ZnSnO3 (R-3): finding the thickness of a film with (0001) faces that gives the wanted minimum direct gap

We want the minimum direct gap of ZnSnO3 (R-3) to be 1.82 eV, give or take 0.04 eV. The setting we change is the thickness of a film with (0001) faces. Each run is a PBEsol calculation in Quantum ESPRESSO 7.5. The calculations can be done at 4.7, 9.4, 14 and 18.7 Å. No other settings are available.

At 4.7 Å, the first run gives 2.53 eV. Since the first setting was at the end of the list and gave a value that is too high, the remaining settings all lie on one side. We take 14 Å. The result is 1.85 eV. That is within the tolerance, so the search stops here.